Our target is a density of 4.111 g/cm³ for KIO3 (R3m), with a tolerance of 0.007 g/cm³. The setting we vary is the biaxial strain in the (10-10) plane, and each run uses PET-OMAD-S in UPET 0.3.1. The available settings are -0.8, 0, +0.8 and +1.6 %. Calculations at any other setting cannot be requested.

The search begins with a run at 0 %, which gives 4.206 g/cm³.

The current value is too high. Since stretching a crystal usually lowers its density, the next setting has to lie on the side that corrects this, which is +0.8 %. It gives 4.159 g/cm³.

Drawing a straight line through the last two results, we expect the target near +1.62 %. We run the closest available setting, +1.6 %, and get 4.109 g/cm³.

That is close enough to 4.111 g/cm³ to fall within the tolerance, and the search stops after three runs.

For reference, all of the runs are collected here in the order they were carried out.

| strain (%) | density (g/cm³) |
|---|---|
| 0 | 4.206 |
| 0.8 | 4.159 |
| 1.6 | 4.109 |